Question: at which thickness of a film with (10-10) faces does the mean nearest-neighbour distance of CdS (wurtzite) reach 2.4435 Å, within 0.0020 Å? Answered by calculations with PET-OMAD-S+D3(BJ) in UPET. Available settings for the runs: 3.6, 7.2, 10.7 and 14.3 Å. No other values can be run.

Starting at 10.7 Å, the result is 2.4571 Å. The value is above the target, and the direction is not yet known. Second run at 7.2 Å gives 2.4421 Å. The target was 2.4435 Å, and this result is within tolerance. Done.